For TaN (P-62m), we search for the biaxial strain in the (10-10) plane that gives a strain normal to the plane of 0.5 % within 0.1 %. The calculations use PBE in VASP 6.6.1. Only the settings -1.5, -0.75, +0.75 and +1.5 % are open to calculation.

Our first run uses +0.75 % and returns −0.5 %.

The current result is too low. It is known that a crystal that is stretched in a plane usually gets thinner across it. The search accordingly steps to −0.75 %, where the value becomes 0.5 %.

The value falls within the tolerance, and the search concludes here.